We want to find the biaxial strain in the (010) plane at which SnSiO4 (Cmmm) has a maximum zone-centre phonon frequency without LO shift of 785.7 cm⁻¹, allowing a tolerance of 2.0 cm⁻¹. The calculations use SevenNet-l3i5 in SevenNet. The available settings for this search are -1, -0.5, 0, +0.5 and +1 %, so the answer has to be taken from these alone.

A first calculation at 0 % gives a value of 800.2 cm⁻¹. This is too high, and a single run does not show which way to go. A second run at +0.5 % gives 791.7 cm⁻¹. Based on a linear estimate through the last two runs, the target should lie at about +0.85 %. At +1 %, the nearest available setting, the result is 784.5 cm⁻¹. The result is close enough to the target of 785.7 cm⁻¹, and the search stops after three runs.